Locating the pressure at which Li2AlAgN2 (Pmn2_1) attains a given lattice parameter a

Calculations with PBE in VASP 6.6.1 are used to locate the pressure at which the lattice parameter a of Li2AlAgN2 (Pmn2_1) reaches 3.189 Å to within 0.005 Å. Runs are limited to 0, 3, 6 and 12 GPa, and no intermediate settings are available.

The initial calculation at 0 GPa yields 3.218 Å. Physically, pressure usually shortens the lattice parameters. As the value so far is too high, the next run was made with 6 GPa, which yields 3.166 Å. A linear estimate from the last two results places the target near 3.3 GPa. We therefore run at 3 GPa, the closest available setting, and obtain 3.191 Å. The result is within the tolerance of the target value, so no further runs are needed.